# How the pressure can bring Cs2AuPtO6 (Fm-3m) to a wanted mean nearest-neighbour distance

The aim of this part is to find the pressure at which the mean nearest-neighbour distance of Cs2AuPtO6 (Fm-3m) reaches 2.166 Å, to within 0.004 Å, using PBE calculations in Quantum ESPRESSO 7.5. Only the settings 0, 5, 10, 15 and 20 GPa were available for the runs.

Starting at 0 GPa, the calculation returns 2.210 Å.

Physics gives a clear hint here: pressure usually brings the atoms closer together. With the value too high, the next setting to try was 5 GPa, and it produced 2.188 Å.

A linear estimate from the last two runs puts the target near 10.0 GPa, so I chose the nearest available setting, 10 GPa, where the result is 2.168 Å.

This is close enough to the target of 2.166 Å, so the search ended after three runs.